The search covers 9 crystals of space group R-3m that contain oxygen. Target: a band gap of 4.1 eV, within 0.2 eV. Each run is one PBE calculation in GPAW 26.7.0 for one candidate. We already know the formation energy of every candidate from earlier calculations. Here they are.

| candidate | formation energy (eV/atom) |
|---|---|
| LiRhO2 | −1.17 |
| Ba3W2O8 | −2.40 |
| BaNb2V2O11 | −2.66 |
| Rb2Al2SO3 | −2.16 |
| Ba3Nb2O8 | −2.92 |
| Pb2TeO | −0.52 |
| Sn4BiSb3O14 | −1.37 |
| Cs2Al2SO3 | −2.17 |
| KYO2 | −2.77 |

We use a trend from earlier results. In crystals of space group R-3m that contain oxygen, the band gap is mostly smaller when the formation energy is higher.

The first candidate is Pb2TeO. Its band gap comes out at 0.0 eV.

Too low. We move to a lower formation energy and pick BaNb2V2O11, whose formation energy is −2.66 eV/atom. This gives 2.2 eV.

Below the target. Next candidate: Ba3Nb2O8, with a lower formation energy of −2.92 eV/atom. Result: 4.6 eV.

From a straight line through the two most recent points, a formation energy of about −2.87 eV/atom is expected to meet the target. Among those left, KYO2 (−2.77 eV/atom) is nearest, and its result is 4.1 eV.

This crystal meets the target of 4.1 eV. The search ends after four runs.